Using PBEsol in VASP, candidates from 11 crystals of two elements are calculated one after the other until one has a Drude plasma energy within 0.200 eV of 4.938 eV. Structures were relaxed beforehand with PBE.

From earlier runs, the Fermi velocity of each candidate is as follows.

<table>
<tr><th>candidate</th><th>structure</th><th>mean Fermi velocity (×10⁵ m/s)</th></tr>
<tr><td>ScCu</td><td>CsCl type</td><td>4.804</td></tr>
<tr><td>ZrH2</td><td>I4/mmm</td><td>4.172</td></tr>
<tr><td>TiH2</td><td>I4/mmm</td><td>2.169</td></tr>
<tr><td>Pt2Si</td><td>I4/mmm</td><td>10.409</td></tr>
<tr><td>HfH2</td><td>I4/mmm</td><td>4.743</td></tr>
<tr><td>NbRh</td><td>P4/mmm</td><td>5.903</td></tr>
<tr><td>NbMo</td><td>CsCl type</td><td>8.291</td></tr>
<tr><td>YCu</td><td>CsCl type</td><td>5.805</td></tr>
<tr><td>ZnCu</td><td>CsCl type</td><td>12.815</td></tr>
<tr><td>NbIr</td><td>P4/mmm</td><td>6.066</td></tr>
<tr><td>CuPd</td><td>CsCl type</td><td>3.609</td></tr>
</table>

Earlier results for crystals of two elements show that those with a higher Fermi velocity mostly have a higher Drude plasma energy. This guides the choice among the candidates. First candidate: HfH2, with a Drude plasma energy of 3.931 eV. Too low. Next is NbRh, which has a higher Fermi velocity (5.903 ×10⁵ m/s), giving 7.465 eV. A linear estimate from the last two results places the target near a Fermi velocity of 5.074 ×10⁵ m/s. The closest remaining candidate is ScCu (4.804 ×10⁵ m/s), which gives 5.076 eV. This is the crystal we were looking for, so the search stops here.